**Screening nitrogen-doped crystals by gap between filled and empty levels**

Among 13 nitrogen-doped crystals, one with a gap between filled and empty levels of 0.335 eV is sought, within 0.080 eV. The gap between filled and empty levels comes from r2SCAN runs in the unnamed plane-wave code, one candidate after the other. From earlier calculations, the change in volume per atom is known for every candidate:

| candidate | crystal structure | defect | change in volume (%) |
|---|---|---|---|
| Lu2TaNbO8 | P2 | N-doped, cell of 24 atoms | 0.6 |
| Cd2AgCCl | P4mm | N-doped, cell of 40 atoms | 0.4 |
| ZnS | zinc blende | N-doped, cell of 32 atoms | -3.3 |
| PbO2 | Pa-3 | N-doped, cell of 48 atoms | 0.5 |
| CaNi4O8 | R-3m | N-doped, cell of 26 atoms | -1.0 |
| ZnO | wurtzite | N-doped, cell of 36 atoms | 0.0 |
| InBO3 | R-3c | N-doped, cell of 40 atoms | 0.6 |
| Na4SeSO8 | F222 | N-doped, cell of 28 atoms | 1.3 |
| Ga2O3 | C2/m | N-doped, cell of 30 atoms | 0.8 |
| In5AgSe4S4 | P-42m | N-doped, cell of 28 atoms | -2.4 |
| CrIn2TeO8 | Cmmm | N-doped, cell of 24 atoms | 0.4 |
| Al2Ga2As3P | P-4m2 | N-doped, cell of 32 atoms | -4.1 |
| Ba3SrTa2O9 | P6_3/m | N-doped, cell of 30 atoms | 0.4 |

For nitrogen-doped crystals, earlier results link a larger change in volume per atom to a larger gap between filled and empty levels in most cases, which helps pick the next candidate.

The search starts with N-doped InBO3, which gives 2.021 eV. The result exceeds the target, so a crystal with a smaller change in volume per atom follows. N-doped ZnS, with -3.3 %, gives 0.000 eV. By a straight line through the two latest results, the target lies near a change in volume per atom of -2.7 %. N-doped In5AgSe4S4, at -2.4 %, is nearest and gives 0.374 eV. This is the crystal that was looked for, so the search ends.